Selection of a crystal with a given shear modulus from crystals of space group P2/m that contain oxygen

Sought is a crystal among 11 crystals of space group P2/m that contain oxygen whose shear modulus is 53 GPa (within 2 GPa). Candidates are calculated one after the other with SevenNet-l3i5, using SevenNet. For reference, formation energy is listed below for all candidates, taken from calculations made earlier.

```
candidate   formation energy (eV/atom)
Zr2GeSnO8                        -2.42
Mg4GaCuO6                        -2.10
HfSiSn2O8                        -2.26
Mg2ZnCd3O6                       -1.52
AlCuSb4O12                       -1.39
AlGaCu2O4                        -1.70
AlAuSb4O12                       -1.28
AlAgSb4O12                       -1.37
AlInCu2O4                        -1.55
Zr3GeO8                          -2.83
TiRu3O8                          -1.48
```

For crystals of space group P2/m that contain oxygen, earlier results indicate that the shear modulus is mostly lower when the formation energy is higher. This trend was applied when selecting candidates.

A first calculation for TiRu3O8 yields 74 GPa. With the result above the target, AlAuSb4O12 is calculated next, as its formation energy of -1.28 eV/atom is higher. This yields 32 GPa. Fitting a straight line to the last two results gives a formation energy of about -1.38 eV/atom. So AlAgSb4O12 is next, at -1.37 eV/atom. Its result is 45 GPa. Too low a value is found, so the search moves to a lower formation energy. For AlCuSb4O12, with -1.39 eV/atom, 51 GPa is obtained. The search is complete at this point. The crystal sought is this one, found after four runs.